# Setting the biaxial strain in the (001) plane to obtain a given volume per atom for LaAlO3 (cubic perovskite)

The aim is to find the biaxial strain in the (001) plane that brings the volume per atom of LaAlO3 (cubic perovskite) to 10.479 Å³ within 0.020 Å³. We calculate this with LDA in VASP. We compute this quantity only at -0.8, 0, +0.8 and +1.6 %.

The first run, at −0.8 %, gives 10.380 Å³. With the current value too low, we turn to 0 %, because stretching a crystal usually gives it more volume. This run yields 10.487 Å³. This result lies within the tolerance, and the search ends. Interpolating between the runs places a value of exactly 10.479 Å³ at about −0.060 %.